Calculations with mBJ in VASP 6.6.1 are used to find out which strain along [001] under uniaxial stress brings the band gap of Zn5Te4Se (Cm) to 2.24 eV, to within 0.01 eV. For the relaxation of the crystal structures, r2SCAN was used, a different method from the one behind these values. Calculations can only be carried out at the following settings: 0, +1, +2 and +3 %.

Starting at 0 %, the calculated value is 2.31 eV.

Since the first result was too high and it came from the setting at the very end of the range, the search had to move in the only direction left. This led to +1 %, which gave 2.26 eV.

The result is closer but still short of the target, so the next run is at +2 %, further in the same direction. It gives 2.21 eV.

The search ends without a match. The results for +1 % and +2 % bracket the target of 2.24 eV, but both are outside the tolerance, and there is no setting between them. The nearest result is 2.26 eV, from +1 %. Drawing a straight line between the two results gives an estimate of about +1.4 % for the target.